In this search, the setting that changes is the biaxial strain in its plane, and the goal is a minimum direct gap of 0.220 eV for CdSnTeSe (single layer), within 0.020 eV. All runs use WC in Quantum ESPRESSO. These calculations start from structures that had already been relaxed, using r2SCAN rather than the method applied here. It helps to keep in mind that the calculations cover just -1, 0, +1 and +2 %, and nothing beyond these settings.

Starting at +2 %, the calculation returns 0.689 eV. The first run already used a setting at one end of the available range, and its result came out too high. That leaves only settings on one side to try, so the next run uses +1 %. It gives 0.551 eV.

If the result changed in a straight line, the target would lie at about −1.4 %. The run at −1 %, the nearest available setting, gives 0.224 eV. The target of 0.220 eV has now been reached closely enough, and the search finishes after three runs.

The table below lists every run described above, in the order in which it was carried out.

```
strain (%)  minimum direct gap (eV)
2                             0.689
1                             0.551
−1                            0.224
```